### The biaxial strain in the (10-10) plane at which Hf4TiCN4 (R3m) reaches a target volume per atom

Calculations with PBE in VASP locate the biaxial strain in the (10-10) plane at which the volume per atom of Hf4TiCN4 (R3m) comes to 10.787 Å³, accepting a deviation of 0.030 Å³. We compute this quantity only at -4.5, -3, -1.5 and 0 %.

Starting at 0 %, we obtain a value of 11.446 Å³.

So far the value is too high. The known trend that stretching a crystal usually gives it more volume points toward -3 %, and the run there produces 11.005 Å³.

Drawing a straight line through the two latest results places the target at about -4.5 %. At the nearest setting, -4.5 %, we find 10.790 Å³.

This run satisfies the tolerance and completes the search.